This section determines the pressure at which GaN (wurtzite) attains a density of 6.17 g/cm³, within 0.02 g/cm³, using Stillinger-Weber calculations carried out in LAMMPS. Calculations are available at 0, 4, 8 and 16 GPa and at no other settings.

At 0 GPa, the starting point, the result is 6.05 g/cm³. So far the result is too low. It is known that pressure raises the density, and this points the search toward 8 GPa. The value there is 6.28 g/cm³. Drawing a straight line through the two latest points, one expects the target at roughly 4.2 GPa. At 4 GPa, the nearest setting available, the calculation gives 6.17 g/cm³. That is close enough to the target of 6.17 g/cm³, so no further run is needed.